At which strain along [0001] under uniaxial stress does the mean nearest-neighbour distance of In5As3N2 (R3m) reach 2.359 Å, within 0.001 Å? We answer this with PBEsol calculations in the unnamed code. No setting other than -0.8, 0, +0.8 and +1.6 % can be sampled.

The first run, at -0.8 %, gives 2.351 Å.

+0.8 % is chosen next because the value is too low and stretching a crystal usually moves its atoms apart. This run gives 2.356 Å.

Drawing a straight line through the last two results points to about +1.76 %. The run at +1.6 %, closest to this, gives 2.359 Å.

This lies within the tolerance, and the search ends after three runs.